At which share of Ga replaced by Sc does the band gap of GaInCu2O4 (P-3m1) reach 0.73 eV, within 0.01 eV? To answer this, calculations with PBEsol in VASP are run at several settings. In answering it, we can draw only on calculations at 0, 33.3, 66.7 and 100 %, the settings at which runs are possible.

Starting at 33.3 %, we obtain 0.63 eV. So far the value is below the target. To learn which way to go, we make a second run at 100 %, and it returns 0.73 eV. The result is close enough to the target value of 0.73 eV to fall within the tolerance, and the search is complete after two runs.